Calculations with MS2 in GPAW 26.7.0 are used to locate the pressure at which BAs (zinc blende) has a minimum direct gap of 3.956 eV, within 0.006 eV. The structures were taken from an earlier relaxation with PBEsol. Calculations are available only at 0, 4, 8, 12 and 16 GPa.

The initial run is made at 0 GPa and gives 3.922 eV.
A value that is too low at the extreme setting of the range leaves only one direction open. The search continued with 4 GPa and obtained 3.954 eV.
The value falls within the tolerance, which ends the search after two runs.